# Finding a target density among crystals that contain tellurium

We search 12 crystals that contain tellurium for a density of 6.262 g/cm³, within 0.100 g/cm³, calculating one candidate at a time with PET-MAD-S 1.6+D3(BJ) in UPET.

For each candidate, the table gives the known mean atomic mass.

| candidate | mean atomic mass (u) |
|---|---|
| Sb2Te2Se (R-3m) | 116 |
| Ga12Te9SeS2 (P31m) | 89 |
| Cd4Te3Se (P6_3mc) | 114 |
| Ga6Cu2As3PTe4 (Fmm2) | 82 |
| Sb2Te2S (R3m) | 106 |
| AsTeI (P3m1) | 110 |
| Sb2TeSeS (R3m) | 96 |
| BiAsTe2Se (R3m) | 124 |
| As2Te3 (C2/m) | 107 |
| Zn2HgTe2Se (Imm2) | 111 |
| Na2TeBr6 (Fm-3m) | 73 |
| MgTe (R-3m) | 76 |

Earlier results for crystals that contain tellurium show that those with a higher mean atomic mass mostly have a higher density. We use this to guide the choice. We start with Cd4Te3Se, whose density comes out at 5.741 g/cm³. We need a higher value, so we choose BiAsTe2Se, with a higher mean atomic mass of 124 u. Its result is 6.944 g/cm³. Joining the last two results with a straight line, we expect the target near a mean atomic mass of 118 u. The nearest candidate left is Sb2Te2Se, with 116 u. It yields 6.176 g/cm³. The result lies within the tolerance of the target, which makes this the crystal we seek.